Finding the biaxial strain in the (010) plane at which Zn4TeSe2S (Pm) has the desired minimum direct gap

The aim is to find the biaxial strain in the (010) plane at which the minimum direct gap of Zn4TeSe2S (Pm) comes to 0.746 eV, within 0.020 eV. Calculations with PBE in VASP 6.6.1 are used for this. The crystal structures had been relaxed beforehand with a different method, PBEsol. Runs may be made at -1.5, -0.75, 0, +0.75 and +1.5 %. No other settings are possible.

The initial run at -0.75 % gives a value of 0.923 eV.

This is too high. One run does not show which direction to take, so a second run is made at +0.75 %. It gives 0.744 eV.

Since this is within the tolerance, the search is closed, having taken two runs in total.

An interpolation between the runs places the exact target of 0.746 eV at about +0.733 %.